# Which of the crystals of three elements has the wanted exciton binding energy?

Task: among 15 crystals of three elements, find one with an exciton binding energy of 0.384 eV, within 0.090 eV. Each candidate is calculated separately with G0W0+BSE in VASP. Before these calculations, the structures had been relaxed with another method, HSE06.

Earlier calculations give the energy of the first bright exciton of each candidate, listed in the table below.

```
candidate,structure,first bright exciton (eV)
Li2SnF6,P321,8.225
TiSiO4,F-43m,5.745
TaTlF8,Amm2,3.352
RbCdF3,cubic perovskite,6.583
TiSiO4,P6_3mc,5.859
ScAgO2,R-3m,3.809
CsCdF3,cubic perovskite,6.357
ScBN2,R3m,3.631
VTlF8,Amm2,3.642
LiNbO3,R3c,5.189
Li2SiF6,P321,11.696
SiC2N4,Pn-3m,5.204
Si5SnN8,Pm,4.662
Zr3TiO8,I-42m,4.963
NbTlF8,Amm2,3.471
```

In earlier results for crystals of three elements, crystals with a higher energy of the first bright exciton mostly show a larger exciton binding energy. That is the rule used here to select candidates. The search begins with Li2SiF6, whose exciton binding energy is 2.302 eV. That is too high, so the next candidate should have a lower energy of the first bright exciton: RbCdF3, with 6.583 eV. It gives 1.350 eV. The result is too high, so the search moves to a lower energy of the first bright exciton. For ScAgO2, with 3.809 eV, the value is 0.355 eV. That is within the tolerance, so this crystal is the answer, found after three runs.